**The biaxial strain in the (001) plane required for a given density of TiRu (CsCl type)**

The density of TiRu (CsCl type) depends on the biaxial strain in the (001) plane. The setting at which it reaches 8.658 g/cm³, within 0.010 g/cm³, is located here by calculations with PBE in VASP 6.6.1. The available settings are restricted to -2.4, -1.6, -0.8 and 0 %, and no intermediate values can be computed.

The first run, at 0 %, gives 8.467 g/cm³. The next run uses -0.8 % and gives 8.565 g/cm³. This setting was chosen because the value so far was too low, and stretching a crystal usually lowers its density. According to a straight line through the last two points, the target lies at about -1.56 %. Of the available settings, -1.6 % is nearest. It yields 8.662 g/cm³. It agrees with the target of 8.658 g/cm³ within the tolerance, which concludes the search.